This section determines the pressure at which WO3 (P6/mmm) has a volume per atom of 14.96 Å³, to within 0.02 Å³, using PBEsol calculations in VASP 6.6.1. Only a fixed set of settings could be run, namely 0, 1.5, 3 and 6 GPa.

The starting point was 0 GPa, where the value came out as 15.08 Å³. The last result was too high, and because pressure lowers the volume per atom, the following run used 1.5 GPa. It returned 14.96 Å³. This is within the tolerance, so the search ended there after two runs.